Which biaxial strain in the (0001) plane gives Ta2Nb3C5 (R-3m) a volume per atom of 11.100 Å³? We accept any result within 0.010 Å³. To find out, we run PBE calculations in CP2K 2026.2. Keep in mind that only a few settings are available. They are -1, -0.5, 0, +0.5 and +1 %.

We begin at 0 %. The first run gives 11.168 Å³. The current value is too high. Here the physics helps, since stretching a crystal usually gives it more volume. The next setting is therefore -0.5 %. It gives 11.096 Å³.

This value lies within the tolerance. The search ends after two runs. If we interpolate between the runs, we can go one step further. Exactly 11.100 Å³ would be reached near -0.472 %.